Search over share of Ge replaced by Sn for Ge (diamond): the lattice parameter a should come to 6.2021 Å within 0.0400 Å. Calculations: PBE, VASP. Only the settings 0, 25, 50, 87.5 and 100 % are open for runs.

Starting at 0 %, the result is 5.7575 Å.

With the first run at one end of the range and its value too low, there is only one direction left to search. 25 % comes next and yields 5.9918 Å.

On a straight line through the last two runs, the target falls at about 47 %. The run at 50 %, closest to that, gives 6.2140 Å.

That is near enough to 6.2021 Å, so the search ends after three runs.